# Which of the crystals of space group I-4m2 has the wanted formation energy: work so far

Which of the 16 crystals of space group I-4m2 reaches a formation energy of -0.49 eV/atom, within 0.10 eV/atom? We answer this by calculating candidates one at a time with MACE-MPA-0 in MACE. For each candidate, the volume per atom is known from previous calculations, as listed below.

```
candidate,volume per atom (Å³)
Cd4HgS5,26.48
YCoCuP2,14.45
In5As2P3,27.80
ZrTi2GeO8,12.06
TiGeO4,11.41
Hf2SiGeO8,11.44
In3AsP2,27.61
In5AsP4,27.25
Mg6ZnS7,22.77
TiNbO4,12.51
YTaSi2O8,11.42
Ta2Al3N3O4,11.96
LaGdGe2Sn2,26.53
Ge5Sn,25.16
CuAg2Sn,17.82
SmGa3Pd,18.95
```

A useful guide comes from earlier results for crystals of space group I-4m2: where the volume per atom is larger, the formation energy is mostly higher as well. The search begins with YTaSi2O8, with a formation energy of -3.11 eV/atom. This falls short of the target. A candidate with a larger volume per atom is needed, and Cd4HgS5, with a volume per atom of 26.48 Å³, gives -0.54 eV/atom. With this value inside the tolerance, the search is complete and this crystal is the answer.